We search 14 crystals that contain ruthenium for one whose formation energy equals -1.91 eV/atom within 0.10 eV/atom. Each candidate in turn gets a calculation with PBEsol in VASP.

Each candidate comes with a known mean atomic mass, as listed below:

| candidate | mean atomic mass (u) |
|---|---|
| Nb4Ru2CN (P-3m1) | 74.97 |
| CoRu3 (Imm2) | 90.54 |
| Ca2ScRuO6 (C2/m) | 32.22 |
| AgRu (CsCl type) | 104.47 |
| Ca2LaRuO6 (C2/m) | 41.61 |
| TiIrRu2Si4 (Pm) | 69.32 |
| PtRu5 (R32) | 116.74 |
| BaSr2Ru3O9 (P4/mmm) | 50.65 |
| Ru5Si3Ge2 (P2/m) | 73.49 |
| NiRuGe2 (P2_1) | 76.26 |
| La2Fe3Ru3Si4 (P2/m) | 71.74 |
| PtRu7 (P-6m2) | 112.82 |
| MgRu2 (cubic Laves) | 75.48 |
| PdRuGe (P6_3/mmc) | 93.37 |

Among crystals that contain ruthenium, a higher mean atomic mass mostly goes with a higher formation energy, as earlier results show. The search uses this to choose its candidates.

A first calculation for TiIrRu2Si4 yields -0.56 eV/atom.

The result lies above the target. We therefore turn to Ca2ScRuO6, whose mean atomic mass of 32.22 u is lower, and obtain -2.58 eV/atom.

The last two points, on a straight line, place the target near a mean atomic mass of 44.53 u. We choose Ca2LaRuO6, whose mean atomic mass of 41.61 u comes closest, and obtain -2.45 eV/atom.

The result lies below the target. We therefore turn to BaSr2Ru3O9, whose mean atomic mass of 50.65 u is higher, and obtain -1.87 eV/atom.

This value meets the target of -1.91 eV/atom, so the search has found its crystal.